The aim is to find, among 10 crystals that contain cadmium, one with an elastic constant C12 of 27.48 GPa (tolerance 2.00 GPa). Candidates are calculated one by one using PET-MAD-S 1.6 in UPET.

For each candidate, the volume per atom is already known from earlier calculations and is given here.

| candidate | volume per atom (Å³) |
|---|---|
| CdPbTeS (P3m1) | 34.364 |
| LaCdHg2 (Heusler) | 24.763 |
| MgCdAuSn (F-43m) | 21.245 |
| MgCdSe2 (P-6m2) | 26.140 |
| ZnCdHgTe3 (P3m1) | 33.005 |
| Cd2AsCl (R3m) | 29.271 |
| Zn3Cd5SeS7 (R3m) | 23.523 |
| Mg4CdSe5 (R3m) | 26.866 |
| Mg2Cd4Se3S3 (P3m1) | 26.201 |
| AlCdS2F (P4/mmm) | 16.171 |

Earlier work on crystals that contain cadmium suggests that their volumes per atom and elastic constants C12 mostly move in opposite directions, a larger volume per atom going with a lower elastic constant C12. That guided the selection here.

The first candidate is MgCdAuSn, with an elastic constant C12 of 67.10 GPa. To bring the value down, a candidate with a larger volume per atom is needed. Cd2AsCl, whose volume per atom is 29.271 Å³, gives 41.46 GPa. Draw a straight line through the last two results. It reaches the target near a volume per atom of 33.647 Å³. The closest remaining candidate is ZnCdHgTe3 (33.005 Å³), and it gives 29.39 GPa. This crystal meets the target within the tolerance, and the search finished after three runs.